# Pressure as a route to a target c-axis lattice thermal conductivity at 300 K in MgSe (wurtzite)

This search looks for the pressure at which the c-axis lattice thermal conductivity at 300 K of MgSe (wurtzite) equals 12.1 W/(m K), to within 0.6 W/(m K). All runs are done with PET-OMat-S in UPET 0.3.1. A run can be set up at 0, 1.5, 3, 4.5 and 6 GPa, but not at any other setting.

The first run, at 0 GPa, gives 20.8 W/(m K). The result of the first run, taken at an end of the available settings, is too high. This leaves the settings on one side only. With 3 GPa, the calculation gives 15.0 W/(m K).

A straight line through the last two runs reaches the target at about 4.5 GPa. The nearest available setting is 4.5 GPa, which gives 12.0 W/(m K). That lies within the tolerance around the target of 12.1 W/(m K). The search stops here.